Using the unnamed code at the PBEsol level, I search 12 crystals that contain tungsten for a Drude plasma energy of 7.5 eV, with a tolerance of 0.2 eV, calculating one candidate at a time. The table gives the Fermi velocity of every candidate, as obtained in earlier calculations.

```
candidate,structure,mean Fermi velocity (×10⁵ m/s)
HfWCN,P3m1,3.7
PtRuW2,Pmm2,4.3
AgIr2W,P4/mmm,5.3
NbWC2,Pmm2,3.7
TaW,P4/nmm,7.3
Ta2RuW,P4/mmm,3.8
WSi,CsCl type,4.8
TaWMo2,Cmm2,7.1
PtIrW2,Pmm2,5.5
Ti2NiW,P4/mmm,3.3
TaW3,Cu3Au type,3.5
TaVRuW,F-43m,3.0
```

I guide the selection by a trend seen in earlier results for crystals that contain tungsten: a higher Fermi velocity mostly comes with a higher Drude plasma energy.

I begin with Ta2RuW and find a Drude plasma energy of 4.3 eV. The result falls short of the target. I therefore choose TaWMo2, whose Fermi velocity is higher at 7.1 ×10⁵ m/s, and obtain 6.9 eV. With the result below the target, I move to TaW, whose Fermi velocity of 7.3 ×10⁵ m/s is higher. The calculation gives 7.6 eV. This crystal matches the target of 7.5 eV within the tolerance, so it is the one I was looking for. The search took three runs.